# Finding the share of In replaced by Ga that gives InP (zinc blende) the wanted shear modulus

The question is simple to state: what share of In replaced by Ga gives InP (zinc blende) a shear modulus of 38.8 GPa, to within 0.8 GPa? Calculations with PBEsol in VASP provide the answer. For this question, I am limited to 0, 25, 50, 75 and 100 %.

A run at 100 % comes first, and it yields 53.2 GPa. Since I began at an extreme setting and the value was too high, every remaining candidate lies on one side of it. I therefore move to 50 % and obtain 40.5 GPa.

I am moving the right way but have not arrived yet. The next run, at 25 %, gives 36.3 GPa. No setting meets the tolerance. The target of 38.8 GPa lies between the results for 25 % and 50 %, which are neighbours, but neither is close enough. The closest is 50 %, with 40.5 GPa. A straight line between the two results reaches the target at about 40 %.

I collect every run described above in the following table, in the order in which they were made.

```
share replaced (%)  shear modulus (GPa)
100                                53.2
50                                 40.5
25                                 36.3
```